We searched 12 crystals of space group P2/m for a maximum zone-centre phonon frequency without LO shift of 606.8 cm⁻¹ within 20.0 cm⁻¹, running PBE in VASP on one candidate at a time. The table below lists the mean nearest-neighbour distance of each candidate from earlier calculations.

```
candidate  mean nearest-neighbour distance (Å)
CaAl2C2                                 2.0920
Al2CuAg                                 2.7009
ScAlCu2O4                               1.8971
AlInCu2O4                               1.9098
RuOsAs4                                 2.4665
ScAlIn2N4                               2.2061
Mg7ZnO8                                 2.1205
Ta2VMn                                  2.6256
TaW3                                    2.7743
Ti4Si3Ge                                2.6197
ZrW2Mo                                  2.7663
Pb4TeSeS2                               3.0505
```

We relied on a trend seen earlier for crystals of space group P2/m, where those with a larger mean nearest-neighbour distance mostly had a lower maximum zone-centre phonon frequency without LO shift.

For the first candidate, ScAlCu2O4, the maximum zone-centre phonon frequency without LO shift came out as 692.8 cm⁻¹. The result was above the target, so CaAl2C2 came next, at a larger mean nearest-neighbour distance of 2.0920 Å. It gave 863.6 cm⁻¹. Contrary to the rule of thumb, CaAl2C2 took the result further from the target. The mean nearest-neighbour distance alone did not decide the outcome, and we continued. To bring the value down, we picked RuOsAs4, with a larger mean nearest-neighbour distance of 2.4665 Å, and obtained 302.5 cm⁻¹. From a straight line through the two latest results, the target lay near a mean nearest-neighbour distance of 2.2634 Å. We took ScAlIn2N4, at 2.2061 Å, and obtained 617.3 cm⁻¹. This was the crystal the search had been looking for, found after four runs.